Finding the biaxial strain in the (010) plane that gives Pt2SiGe (Pmn2_1) a desired strain normal to the plane

At which biaxial strain in the (010) plane does the strain normal to the plane of Pt2SiGe (Pmn2_1) come to -0.952 %, within a tolerance of 0.200 %? To answer this, a series of PBE calculations was run in VASP. Calculations are available only at -1.5, -0.75, +0.75 and +1.5 %, so the answer can be given only in terms of these settings.

Starting at -0.75 %, the first run returns 0.913 %. The present value is too high. Given that a crystal that is stretched in a plane usually gets thinner across it, the appropriate step is towards +1.5 %, and the run at that setting returned -1.662 %. A straight line through the last two runs reaches the target at about +0.88 %. The nearest available setting is +0.75 %, which gives -0.880 %. This falls within the tolerance around the target of -0.952 %, so the search closes after three runs.